Adjusting the biaxial strain in the (0001) plane to set the density of Ta2WMo2C5 (P3m1)

We want to find the biaxial strain in the (0001) plane at which Ta2WMo2C5 (P3m1) has a density of 12.179 g/cm³, give or take 0.040 g/cm³. The runs use PBEsol in GPAW. We can run the calculation at 0, +1, +2 and +3 %, and at no other setting.

The search begins at +3 %, with a result of 11.877 g/cm³. The result so far is too low, and stretching a crystal usually lowers its density. On that basis the search continues with +1 %, which returns 12.267 g/cm³. The runs at +1 % and +3 % fall on either side of the target. We therefore run at +2 %, between them, and get 12.071 g/cm³. The search ends without a match. The target of 12.179 g/cm³ falls between the results for +1 % and +2 %, which are neighbours among the available settings, yet both miss it by more than the tolerance. Of the two, +1 % comes closest at 12.267 g/cm³. Interpolating linearly, the target would be reached at about +1.4 %.